At what share of Cl replaced by F does the density of Cs2CdCl4 (I4/mmm) come to 3.716 g/cm³, within a tolerance of 0.030 g/cm³? This is settled by calculations at the PBE level in VASP. Calculations are, however, available only at 0, 25, 50, 75 and 100 %, so the answer must be drawn from these settings alone.

The calculation at 50 % returns 3.778 g/cm³.

To learn how the value responds, a second calculation is carried out at 75 %, the first having come out too high. It yields 4.278 g/cm³.

The last step went the wrong way, so the next run is at 25 %, on the other side. It gives 3.606 g/cm³.

The search ends without success. Settings 25 % and 50 % are adjacent and bracket the target of 3.716 g/cm³, yet both results fall outside the tolerance. Of these, 50 % comes closest, giving 3.778 g/cm³, and a straight line between the two results would meet the target at roughly 41 %.